### Crystals that contain titanium: search for a set Young's modulus

This search looked for a crystal among 10 crystals that contain titanium whose Young's modulus came to 207.56 GPa within 8.00 GPa, calculating each candidate in turn with PET-OMat-S in UPET.

Earlier calculations had already given the formation energy of every candidate. These values were as follows.

| candidate | formation energy (eV/atom) |
|---|---|
| ZrTiTa2Si4 (Pmmm) | -0.3639 |
| Ti2Ru2CN (I-4m2) | -0.3757 |
| Hf4TiNbN6 (P3m1) | -1.6630 |
| Ti4ZnSnC2 (P-6m2) | -0.6692 |
| HfTi3Si3Ge (Pm) | -0.7169 |
| Hf2TiCN2 (Imm2) | -1.5435 |
| HfTiTe2 (P-62m) | -0.6375 |
| Hf2Ti2VN5 (I4mm) | -1.6200 |
| Ti2Al3AgRu4 (P4mm) | -0.6002 |
| TiMoSi2 (Pmm2) | -0.3919 |

Since earlier results for crystals that contain titanium had mostly paired a higher formation energy with a lower Young's modulus, this relation was used to pick the next candidate.

The first candidate was ZrTiTa2Si4, with a Young's modulus of 132.26 GPa. Since the value was below the target, the search moved to a lower formation energy with HfTi3Si3Ge, at -0.7169 eV/atom, which gave 212.31 GPa. This crystal met the tolerance, and the search stopped after two runs.